**Biaxial strain in the (110) plane as a means of adjusting the in-plane stress of CoN (zinc blende)**

Calculations with r2SCAN in GPAW 26.7.0 were used to find the biaxial strain in the (110) plane at which CoN (zinc blende) has an in-plane stress of -2.70 GPa, within 0.50 GPa. The calculations are limited to -2, -1, +1 and +2 %.

The starting point was +2 %, which gave 5.65 GPa.
So far the result is too high. It is known that more stretching needs more tensile stress. The search therefore moves to +1 %. There the value is 2.72 GPa.
A linear estimate from the last two runs places the target near -0.8 %. We used the nearest available setting, -1 %, and obtained -2.49 GPa.
This meets the tolerance. In total, the search required three runs.